At which thickness of a film with (100) faces does the ionisation energy of SrCu2SiS4 (I-42m) reach 4.887 eV, within 0.007 eV? I answer this with r2SCAN calculations in the unnamed plane-wave code. I can only run the calculations at 6.1, 9.2, 12.3 and 15.3 Å, so the answer must be picked from these settings.

At 12.3 Å, the first result is 4.907 eV. Since the result is too high and one run shows no direction, I add a run at 9.2 Å. It gives 5.019 eV. That step moved away from the target, so I switch to the other side, at 15.3 Å. It gives 4.884 eV. Close enough: the search finishes here, after three runs in total.